Matching a wanted maximum zone-centre phonon frequency without LO shift within crystals with the wurtzite structure

Among 8 crystals with the wurtzite structure, the workflow searches for one with a maximum zone-centre phonon frequency without LO shift of 359.0 cm⁻¹ within 20.0 cm⁻¹. The maximum zone-centre phonon frequency without LO shift is obtained from PET-MAD-S 1.6+D3(BJ) calculations in UPET, one candidate at a time. Previous calculations have determined the mean nearest-neighbour distance of each candidate. These values are collected in the table below.

| candidate | mean nearest-neighbour distance (Å) |
|---|---|
| SiC | 1.8783 |
| InN | 2.1528 |
| HgTe | 2.8251 |
| AlN | 1.8817 |
| GaP | 2.3462 |
| AgCl | 2.5745 |
| CdSe | 2.6389 |
| CdTe | 2.8206 |

The choice of candidates is guided by earlier results for crystals with the wurtzite structure: there, a larger mean nearest-neighbour distance mostly comes with a lower maximum zone-centre phonon frequency without LO shift.

1. The search begins with InN, which gives 579.5 cm⁻¹.
2. The last result exceeds the target, so GaP is calculated next, with a larger mean nearest-neighbour distance of 2.3462 Å. It gives 370.4 cm⁻¹.

That meets the target of 359.0 cm⁻¹ within the tolerance, and the search stops after two runs.